Which of 10 crystals of the CdI2 type has a density of 4.481 g/cm³, within 0.100 g/cm³? To find out, the density is calculated with PET-MAD-S 1.6+D3(BJ) in UPET 0.3.1, one candidate at a time. The following table lists the known mean atomic mass of each candidate.

```
candidate,mean atomic mass (u)
PbI2,154
MgI2,93
SnS2,61
MgCl2,32
CaCl2,37
HfS2,81
MgBr2,61
SiSe2,62
CaI2,98
ZnI2,106
```

Within crystals of the CdI2 type, earlier results link a higher mean atomic mass to a higher density in most cases. That link steers the choice.

For MgCl2, the first candidate, the result is 2.400 g/cm³.

The result is too low. Aiming higher, we pick a candidate with a higher mean atomic mass, namely MgI2 with 93 u, and obtain 4.556 g/cm³.

This crystal meets the target, and the search stops here.